**Searching films with (111) faces for a chosen work function**

The task: find, among 9 films with (111) faces, a crystal whose work function equals 4.847 eV to within 0.010 eV. RPBE calculations in GPAW handle one candidate at a time.

From earlier calculations we already know the mean nearest-neighbour distance of every candidate. The table collects these values.

```
candidate    crystal structure                     film  mean nearest-neighbour distance (Å)
Ir(111)                      –  11 Å, Ir at the surface                               2.7070
Co(111)                    fcc                    6.1 Å                               2.4884
Au2Rh3(111)                  –  11 Å, Au at the surface                               2.6749
Rh2Ir3(111)                  –  11 Å, Rh at the surface                               2.7070
Pd2Ir3(111)                  –  11 Å, Pd at the surface                               2.7054
Rh(111)                      –  11 Å, Rh at the surface                               2.6749
Ni2Rh3(111)                  –  11 Å, Ni at the surface                               2.6067
Cu2Rh3(111)                  –  11 Å, Cu at the surface                               2.6712
Ir3Ru2(111)                  –  11 Å, Ru at the surface                               2.6664
```

For films with (111) faces, earlier results link a larger mean nearest-neighbour distance mostly to a larger work function. We pick candidates with this in mind. We start with Ir(111), which gives 5.381 eV. That is too high, so we take a crystal with a smaller mean nearest-neighbour distance: Co(111), with 2.4884 Å. It gives 4.850 eV. With this the target 4.847 eV is reached, and this crystal is our answer. The search uses two runs.